Which of 9 crystals of space group P-3m1 has a net spin moment per atom of 1.3 μB, within 0.1 μB? The net spin moment per atom is calculated with rVV10 in VASP, one candidate at a time. The volume per atom of every candidate is known from previous calculations. Here they are.

```
candidate  volume per atom (Å³)
NiH2O2                     7.84
CrGa2S4                   20.81
VSnS4                     20.86
TiVS4                     18.67
ReSnSe2S2                 22.54
FePd2                     14.78
ZrVS4                     20.50
FeCo2                     11.33
HfVS4                     20.39
```

Past calculations on crystals of space group P-3m1 point to a trend. A larger volume per atom mostly comes with a smaller net spin moment per atom. This guides the choice of candidates. We start with ZrVS4. The calculation gives 0.2 μB. The result is too low. The next pick is FeCo2, with a smaller volume per atom of 11.33 Å³. It returns 1.9 μB. Following a straight line through the last two points leads to a volume per atom of about 14.57 Å³. Among the remaining crystals, FePd2 is closest, at 14.78 Å³. It yields 1.2 μB. That result is close enough to the target of 1.3 μB. The search ends with this crystal.